This entry determines, by calculations with PBEsol in SIESTA 5.4.2, the pressure that brings the density of PbTiO3 (cubic perovskite) to 8.75 g/cm³ within 0.03 g/cm³. Calculations are available at the following settings only: 0, 4, 8, 12 and 16 GPa.

The search begins at 0 GPa, which gives 8.29 g/cm³. The value so far is too low. Since pressure raises the density, the next setting is 8 GPa, which gives 8.62 g/cm³. A linear estimate from the last two results places the target near 11.2 GPa. The closest setting that can be used is 12 GPa, which yields 8.77 g/cm³. That result lies within the tolerance, and the search is complete.